This search covers 13 crystals of four elements. The target is a band gap of 2.506 eV, within 0.200 eV. HSE06@PBE calculations in GPAW 26.7.0 are run for one candidate at a time. The geometries used here come from an earlier relaxation with LDA.

For every candidate, the mean atomic mass is known in advance. It is listed below.

| candidate | structure | mean atomic mass (u) |
|---|---|---|
| Ba2YGaTe5 | Cmc2_1 | 119.0 |
| Ba2ZnMoO6 | Fm-3m | 53.2 |
| MgZnCd4Se6 | Pm | 84.4 |
| BaCaZr2O6 | P4/mmm | 45.6 |
| Be2SiSnN4 | Ama2 | 27.6 |
| Al4Cd2Se5S3 | Cm | 58.8 |
| BaSrZr2O6 | Pmm2 | 50.3 |
| Zn3BeCd4Te8 | Pm | 104.7 |
| Zn8Te2Se3S3 | P3m1 | 69.5 |
| La2YNbO7 | Ama2 | 52.0 |
| RbLiPb2Cl6 | P4/mmm | 72.0 |
| Mg3Cd4HgTe8 | Pm | 109.0 |
| LuAlGa2S6 | R3 | 53.4 |

The choice of candidates follows a trend seen in earlier results for crystals of four elements. In these, a higher mean atomic mass usually comes with a smaller band gap.

The calculation for BaCaZr2O6 comes first. It yields 5.216 eV. This is too high. A crystal with a higher mean atomic mass is next: MgZnCd4Se6, with 84.4 u. It gives 1.841 eV. A straight line through the last two results puts the target at a mean atomic mass of about 76.8 u. Of the crystals left, RbLiPb2Cl6 comes nearest with 72.0 u, and it gives 2.097 eV. The target is estimated at a mean atomic mass of about 52.2 u by a straight line through the last two points, and La2YNbO7, with 52.0 u, is the closest remaining choice. It gives 4.865 eV. From a linear estimate through the last two points, the target lies at a mean atomic mass of about 69.0 u. Zn8Te2Se3S3, at 69.5 u, comes closest and returns 1.283 eV. The target is estimated at a mean atomic mass of about 63.5 u by a straight line through the last two points, and Al4Cd2Se5S3, with 58.8 u, is the closest remaining choice. It gives 2.611 eV. The tolerance is met by this crystal. The search took six runs in total.